A worked search through crystals that contain manganese for a given mean nearest-neighbour distance

Among 8 crystals that contain manganese, the one with a mean nearest-neighbour distance of 2.850 Å is to be found, to within 0.040 Å. The candidates are calculated one at a time in VASP with SCAN+rVV10.

Each candidate has a known mean atomic mass, and these values are listed in the following table.

| candidate | structure | mean atomic mass (u) |
|---|---|---|
| SrMnTeO6 | P312 | 40.7 |
| MnAu3 | Cu3Au type | 161.5 |
| MnPt3 | Cu3Au type | 160.0 |
| MnO | wurtzite | 35.5 |
| SrMnWO6 | P312 | 46.9 |
| MnCu3 | Cu3Au type | 61.4 |
| MnAg3 | Cu3Au type | 94.6 |
| SrMnSO6 | P312 | 30.1 |

Earlier results for crystals that contain manganese show that those with a higher mean atomic mass mostly have a larger mean nearest-neighbour distance. This is used to guide the choice of the next candidate.

The search is started with MnO. Its mean nearest-neighbour distance comes out as 2.056 Å.

The result lies below the target. For this reason MnPt3 is taken next, as its mean atomic mass is higher (160.0 u). A value of 2.728 Å is obtained.

A higher mean atomic mass should bring the value up, so MnAu3 is chosen, with 161.5 u. Its result is 2.858 Å.

This crystal is therefore the one that was looked for, and the search is complete.